### Dependence of the maximum zone-centre phonon frequency without LO shift of ScInCdO4 (R3m) on pressure

The pressure at which the maximum zone-centre phonon frequency without LO shift of ScInCdO4 (R3m) reaches 592.3 cm⁻¹, within 3.0 cm⁻¹, is determined from PBEsol calculations performed with VASP 6.6.1. The search was confined to the discrete settings 0, 2.5, 5, 7.5 and 10 GPa.

An initial run at 0 GPa yields 575.0 cm⁻¹. The value from the first run at an extreme setting was found to be too low, which left settings on one side only. 2.5 GPa was taken next and gave 590.8 cm⁻¹. The target of 592.3 cm⁻¹ is thus met within the tolerance, and no further runs were required.